The search covers 9 crystals of three elements. Its aim is an elastic constant C33 of 110 GPa, within 10 GPa. Each step is one calculation with PBE in the unnamed code.

The following table shows the volume per atom for each candidate. The values come from earlier calculations.

| candidate | structure | volume per atom (Å³) |
|---|---|---|
| Nb5C2N3 | R-3m | 11.0 |
| GaInSb2 | R3m | 33.3 |
| Al4P2S3 | P-6m2 | 19.1 |
| BaBe3O4 | P-62c | 11.0 |
| Al2CoPt | P4/mmm | 13.2 |
| InAuSb2 | P-4m2 | 33.3 |
| TiAlC2 | P4/mmm | 10.1 |
| MgGa2As2 | R-3m | 22.0 |
| MgZn2Se3 | P3m1 | 24.7 |

For crystals of three elements, the volume per atom and the elastic constant C33 tend to move in opposite directions. A larger volume per atom usually means a lower elastic constant C33. The search uses this pattern. Candidate one is Nb5C2N3. The calculated value is 441 GPa. This is above the target. The next candidate should have a larger volume per atom. The choice is GaInSb2 (33.3 Å³), which gives 81 GPa. The result falls short. Next comes MgZn2Se3, with a smaller volume per atom of 24.7 Å³. The calculation gives 96 GPa. The last two results, joined by a straight line, suggest a volume per atom of about 16.7 Å³. Among those left, Al4P2S3 (19.1 Å³) is closest, and it gives 116 GPa. This result meets the target of 110 GPa. The search ends with this crystal.